### Finding the biaxial strain in the (100) plane that gives IrWO6 (P4/mmm) a target volume per atom

At which biaxial strain in the (100) plane does the volume per atom of IrWO6 (P4/mmm) reach 13.290 Å³, within 0.020 Å³? We answer this with PET-MAD-S 1.6 calculations in UPET 0.3.1. The available settings are -1, -0.5, 0, +0.5 and +1 %, and no others can be used for a run.

We begin with 0 %, which gives 13.441 Å³. The current value is too high, and since stretching a crystal usually gives it more volume, we choose -0.5 % for the next run. It yields 13.359 Å³. Fitting a straight line through the last two results gives about -0.92 %. The next run is at -1 %, as close as we can get, and it gives 13.277 Å³. This is close enough to 13.290 Å³, so the search is complete after three runs.